### Screening films with (100) faces for a target work function

One candidate at a time, the work function of 13 films with (100) faces is calculated with PBEsol in VASP 6.6.1 until one lies within 0.030 eV of 4.237 eV. Earlier calculations give the mean nearest-neighbour distance of each candidate, as listed below.

| candidate | crystal structure | film | mean nearest-neighbour distance (Å) |
|---|---|---|---|
| NiPt2Te3(100) | – | 8 Å, Te at the surface | 2.51 |
| FeCoNi(100) | I4mm | 3.7 Å | 2.32 |
| TaNbAsP(100) | Imm2 | 5.0 Å | 2.47 |
| Al2In3(100) | – | 8 Å, Al at the surface | 2.87 |
| Al3NiPtRh(100) | Amm2 | 6.3 Å | 2.50 |
| GaNi2Sb(100) | Pmn2_1 | 3.6 Å | 2.39 |
| TiMnSi2(100) | Pmn2_1 | 7.5 Å | 2.38 |
| RuB2(100) | Pmmn | 7.1 Å | 1.88 |
| HfNi4W(100) | C2/m | 15.6 Å | 2.51 |
| Ni3CuPd2(100) | – | 13 Å, Cu at the surface | 2.48 |
| In10Ag2Hg3(100) | – | 9 Å, Ag at the surface | 2.97 |
| TaWO4(100) | Cmmm | 3.5 Å | 1.95 |
| In4NiAg(100) | I422 | 6.7 Å | 2.63 |

Among films with (100) faces, a larger mean nearest-neighbour distance has mostly gone with a smaller work function in earlier results. The choice of candidates follows this trend. A first calculation, for HfNi4W(100), yields a work function of 4.982 eV. Too high. Next comes In10Ag2Hg3(100), whose mean nearest-neighbour distance is larger, at 2.97 Å, and its result is 4.089 eV. According to a straight line through the last two points, a mean nearest-neighbour distance of about 2.89 Å should meet the target. The closest remaining choice, Al2In3(100) at 2.87 Å, gives 4.125 eV. The value lies below the target, so the search turns to a smaller mean nearest-neighbour distance and takes In4NiAg(100), at 2.63 Å. This gives 4.224 eV. With this result, the crystal sought has been found.